Biaxial strain in the (0001) plane needed for a chosen static permittivity in MgCdS2 (R-3m)

This entry tracks a search for the biaxial strain in the (0001) plane that brings the static permittivity of MgCdS2 (R-3m) to 28.2, within 0.3, using PBE calculations in VASP. Calculations are available only at the following settings: -1.5, -0.75, 0, +0.75 and +1.5 %.

At 0 %, the starting point, the result is 25.1. This falls short of the target, but a single run cannot tell which way to go. A second run at -0.75 % gives 23.8. A straight-line estimate through the last two runs lands at about +1.79 %. Since +1.5 % is the nearest available setting, that was run next, giving 28.4. That meets the target within the tolerance, which ends the search after three runs.

Each run discussed above appears in the table below, in the order it was performed.

| strain (%) | static relative permittivity |
|---|---|
| 0 | 25.1 |
| -0.75 | 23.8 |
| 1.5 | 28.4 |